**SiGe (R3m): setting the density by biaxial strain in the (11-20) plane**

The question is which biaxial strain in the (11-20) plane brings the density of SiGe (R3m) to 3.78 g/cm³, within 0.01 g/cm³. Calculations with PET-OMat-S in UPET answer it. Runs are possible only at -0.5, 0, +0.5 and +1 %.

Starting at 0 % yields 3.80 g/cm³. So far the result is too high. Since stretching a crystal usually lowers its density, the next setting is +0.5 %. It gave 3.78 g/cm³. This is close enough to 3.78 g/cm³. The search is complete.